To locate the strain along [0001] under uniaxial stress that brings the minimum direct gap of AlGaO3 (R3c) to 3.902 eV (tolerance 0.005 eV), we carried out a series of PBEsol calculations with VASP. Calculations are available only at the following settings: -0.5, 0, +0.5 and +1 %.

We began at 0 %, which yields 3.973 eV. This lies above the target. A second run at +0.5 %, needed to determine the direction of change, yields 3.939 eV.

A straight line through the last two runs reaches the target at about +1.04 %. The nearest available setting, +1 %, gives 3.904 eV. The tolerance is thus satisfied, and the search terminates after three runs.